The question here is at which share of Cl replaced by I the density of Mg2CdPCl3 (P4/mmm) reaches 3.263 g/cm³, within 0.070 g/cm³. It is answered with PBE calculations in VASP 6.6.1. Calculations for this entry are available only at 0, 16.7, 66.7, 83.3 and 100 %.

Starting at 66.7 %, the calculation gives 4.228 g/cm³. The value is too high so far, and with a single data point the direction is not yet known. The second run, at 83.3 %, comes out at 4.479 g/cm³. A linear estimate from the last two results puts the target near 3 %, so the next run is at 0 %, the closest setting available, and gives 3.228 g/cm³. This result lies within the tolerance, and the search ends.